Choice of strain along [001] under uniaxial stress for a target minimum direct gap in SiO2 (rutile)

We look for the strain along [001] under uniaxial stress at which SiO2 (rutile) has a minimum direct gap of 7.2 eV, within 0.1 eV. The runs use TASK in GPAW. The geometries come from an earlier relaxation with PBE. The set of settings for which results can be obtained is limited to -3, -1.5, 0, +1.5 and +3 %.

Starting at 0 % gives 7.4 eV.

Too high. To find the direction, a second run follows at +3 %, with the result 7.0 eV.

From the last two runs, a straight line puts the target near +1.5 %. Taking the closest setting, +1.5 %, gives 7.2 eV.

The result lies within the tolerance, and the search stops here, after three runs.